## Screening of crystals of space group P4/mbm for a target formation energy

Among 9 crystals of space group P4/mbm, we seek a crystal whose formation energy equals -0.4184 eV/atom to within 0.0400 eV/atom. Candidates are calculated one after the other with r2SCAN+rVV10, using VASP.

The volume per atom of each candidate is known from earlier calculations and is listed in the following table.

```json
[
  {"candidate": "Mo3C2", "volume per atom (Å³)": 10.957},
  {"candidate": "Mo3B2", "volume per atom (Å³)": 11.339},
  {"candidate": "Al2Mo3", "volume per atom (Å³)": 15.111},
  {"candidate": "TiTa2Si2", "volume per atom (Å³)": 15.300},
  {"candidate": "Lu2Pd2Sn", "volume per atom (Å³)": 20.603},
  {"candidate": "TiNb2Si2", "volume per atom (Å³)": 15.547},
  {"candidate": "Zr2TiSi2", "volume per atom (Å³)": 17.597},
  {"candidate": "Lu2Pd2Pb", "volume per atom (Å³)": 21.122},
  {"candidate": "SrHfO3", "volume per atom (Å³)": 13.529}
]
```

In earlier results for crystals of space group P4/mbm, the volume per atom and the formation energy mostly move in opposite directions, a larger volume per atom corresponding to a lower formation energy. This trend directs the search.

Starting with SrHfO3, one obtains -3.7978 eV/atom. Being below the target, the result points to a crystal with a smaller volume per atom. For Mo3C2, with 10.957 Å³, the calculation gives 0.2258 eV/atom. A straight line through the last two results places the target at a volume per atom of about 11.369 Å³. Of the remaining candidates, Mo3B2 comes nearest (11.339 Å³), and it gives -0.4067 eV/atom. The crystal thus meets the target of -0.4184 eV/atom, and no further candidate is examined.